The question is which thickness of a film with (100) faces brings the electron affinity of RbCuTe (P4/nmm) to 1.716 eV, within 0.020 eV. Each run uses HSEsol in VASP. The structures used here were relaxed with PBE in advance. Runs can be made at 4.7, 7.1, 9.4 and 11.8 Å and at no other settings.

The search starts at 9.4 Å and gets 2.090 eV. That is too high, and one run does not show which way to go. A second run at 11.8 Å gives 2.096 eV. The change moved the result away from the target. At 7.1 Å, on the opposite side, it is 1.963 eV. The last step went the right way but not far enough. At 4.7 Å, further on, the result is 1.708 eV. That is close enough to 1.716 eV, within tolerance, so no further run is made.